Which shear strain between [001] and [110] brings the band gap of AlAs (zinc blende) to a set value?

You vary the shear strain between [001] and [110] for AlAs (zinc blende) until its band gap comes to 2.510 eV within 0.010 eV. The calculations run in GPAW with GLLB-SC. All calculations use geometries relaxed beforehand with r2SCAN. Only the settings 0, +1.2, +2.4 and +3.6 % are available for runs.

The first run, at +1.2 %, gives 2.438 eV.

Too low, and with only one point you cannot tell the direction. The next run, at 0 %, gives 2.514 eV.

That meets the target within the tolerance. The search ends here, after two runs.

Exactly 2.510 eV corresponds to about +0.06 %, interpolated between the runs.